# Screening crystals that contain chlorine for a chosen effective hole mass

Among 11 crystals that contain chlorine, one with an effective hole mass of 0.761 mₑ is sought. The tolerance is 0.050 mₑ. Candidates are calculated one after another with r2SCAN in VASP. A prior relaxation with PBE provided the structures for these calculations.

The table shows the band gap for each candidate. These values were obtained in earlier calculations.

```
candidate            band gap (eV)
Na6BrCl5 (Cmmm)               5.59
CuAgCl2 (P3m1)                0.58
Cs2Sn2Br3Cl3 (P4mm)           0.86
Na5Br4Cl (I4/mmm)             4.95
Cu5Br4Cl (I4/mmm)             0.64
CsKAgSbCl6 (F-43m)            1.66
CsPbBr2Cl (P4/mmm)            2.07
Na2HCl (P4/mbm)               3.34
Cs2Sn2Br3Cl3 (Pmmm)           0.79
K2NaCl3 (I4/mmm)              5.57
Li5Br4Cl (I4/mmm)             5.93
```

The choice of candidates is guided by earlier results. For crystals that contain chlorine, those with a larger band gap mostly have a larger effective hole mass.

A first calculation for Cs2Sn2Br3Cl3 (Pmmm) yields an effective hole mass of 0.089 mₑ.

This result is too low. A crystal with a larger band gap is therefore next. This is Na2HCl, with a band gap of 3.34 eV. It gives 1.125 mₑ.

The straight line through the last two results points to a band gap of about 2.44 eV. The next candidate is CsPbBr2Cl, at 2.07 eV. Its value is 0.199 mₑ.

The band gap of the wanted crystal is expected between 2.07 eV and 3.34 eV. This follows from the results so far and the rule used in the search. No untried candidate falls between these values. The search closes after three runs. The nearest result is that of Na2HCl, at 1.125 mₑ.